Among 13 crystals of space group Cm, one with a mean nearest-neighbour distance of 1.94 Å is sought. The tolerance is 0.02 Å. Calculations run one by one with UPET and PET-OMat-S. The mean atomic mass of each candidate is already known. The table lists it.

| candidate | mean atomic mass (u) |
|---|---|
| Pt3Ir5Si8 | 111 |
| Mn5Fe5Si2B4 | 41 |
| Al6PN5 | 22 |
| TiSnSe2S2 | 65 |
| Al5In3P4N4 | 41 |
| Al5B3N8 | 17 |
| YAl4InN6 | 33 |
| Si7Sn5 | 66 |
| Ta5WC2N4 | 97 |
| Y4Sc2GaInN8 | 46 |
| Ru3Te5Se | 113 |
| TaMo3CN | 82 |
| AlIn3As2P2 | 73 |

This search draws on earlier results for crystals of space group Cm. In those, the mean nearest-neighbour distance was mostly larger when the mean atomic mass was higher. The next candidate is chosen accordingly. Candidate one is Pt3Ir5Si8. The calculated value is 2.42 Å. The value is too high. The search moves to a lower mean atomic mass. For TiSnSe2S2, with 65 u, the result is 2.50 Å. The result for TiSnSe2S2 moved away from the target. This runs against the rule of thumb. So the mean atomic mass is not all that counts. The search goes on. Since the value is too high, we choose Al5B3N8, with a lower mean atomic mass of 17 u, and obtain 1.70 Å. The linear estimate from the last two results is a mean atomic mass of roughly 31 u. YAl4InN6, with 33 u, is the closest of those left, and its result is 1.95 Å. With this result the search is complete after four runs. This crystal is the answer.